The search covers 13 crystals that contain scandium, looking for an effective hole mass of 0.714 mₑ give or take 0.040 mₑ. Each candidate is calculated in turn, with LDA in SIESTA 5.4.2. Crystal structures were relaxed with PBE before these calculations. The table lists the band gap for each candidate, taken from earlier calculations.

```
candidate   structure  band gap (eV)
Sc3In2N5       I4/mmm          0.423
ScAlGaN3         I4mm          0.704
Sc2InBN4        I-4m2          0.561
ScAlInN3         I4mm          0.802
KScTi2O6         Amm2          2.413
ScNbO4          P-4m2          1.763
ScAl3N4          P3m1          2.905
YScAl2N4         Pmm2          0.703
YSc2Al2N5        Immm          0.420
ScGa2BP4           Pm          0.536
YScO3            P2/m          3.387
YScAl4N6           Cm          1.240
Sc2AlIn3N6         Cm          1.100
```

Among crystals that contain scandium, a larger band gap has mostly gone with a larger effective hole mass in earlier results. The search uses this as a guide, within crystals that contain scandium. The first candidate is Sc3In2N5, with an effective hole mass of 0.541 mₑ. Too low. The next candidate should have a larger band gap, so ScAlInN3 (0.802 eV) is tried. It gives 0.693 mₑ. This is the crystal in question, and the search ends.